The task is to find the biaxial strain in its plane at which Pb2SeS (single layer) has an ionisation energy of 4.79 eV, to within 0.01 eV. Calculations with HSE06@PBE, run in GPAW, are used for this. Structural relaxation preceded the calculations and was done with LDA. Runs can be carried out at 0, +0.5, +1 and +2 %, and at no other setting.

The first run, at 0 %, gives 4.53 eV. An extreme setting was used first, and the value it produced is below the target. Because no setting lies further out, the search proceeds inward to +0.5 %, which gives 4.59 eV. The last two results, joined by a straight line, meet the target at about +2.17 %. At +2 %, the available setting closest to this, the result is 4.79 eV. Since this value is within the tolerance, no further run is needed. In total, the search took three runs.